## Screening crystals that contain copper for a target phonon-limited resistivity at 300 K

This study searches among 16 crystals that contain copper for one with a phonon-limited resistivity at 300 K of 23.17 μΩ cm, to within 0.70 μΩ cm, calculating candidates one by one with PBEsol in the unnamed code.

The Fermi velocity of each candidate is already known from earlier calculations and is listed in the table below.

```
candidate,structure,mean Fermi velocity (×10⁵ m/s)
Cu2Rh,CdI2 type,3.63
Cu2SnSb,P-6m2,8.46
CuMo,P4/mmm,5.66
Cu2RhIr,P3m1,3.68
AlCuPt2,P3m1,6.17
AlCuIrRu,P3m1,3.76
CuMo3,Cu3Au type,6.25
CuPtIrRu,P3m1,4.14
CuAgIrRu,P3m1,4.73
TiAlCuW,F-43m,2.21
CuPt3,Cmmm,5.04
InCuSn,half-Heusler,11.53
Cu2Pd,I4/mmm,8.52
Al2CoCu,Heusler,5.61
InNiCu2,P4/mmm,5.97
TaAl2Cu,P4/mmm,6.50
```

In earlier results for crystals that contain copper, candidates with a higher Fermi velocity have mostly had a lower phonon-limited resistivity at 300 K. This is used here to narrow the choice.

The search starts with CuPt3. Its calculated phonon-limited resistivity at 300 K is 5.48 μΩ cm.

The result lies below the target, so the next choice is TiAlCuW, with a lower Fermi velocity of 2.21 ×10⁵ m/s. This gives 63.74 μΩ cm.

A straight line through the last two results puts the target at a Fermi velocity of about 4.18 ×10⁵ m/s. Of the candidates left, CuPtIrRu (4.14 ×10⁵ m/s) comes nearest, and it gave 14.40 μΩ cm.

A straight line through the last two results puts the target at a Fermi velocity of about 3.80 ×10⁵ m/s. Of the crystals left, AlCuIrRu comes nearest (3.76 ×10⁵ m/s), and it gives 23.17 μΩ cm.

With a result of 23.17 μΩ cm, AlCuIrRu meets the target of 23.17 μΩ cm. The search took four runs.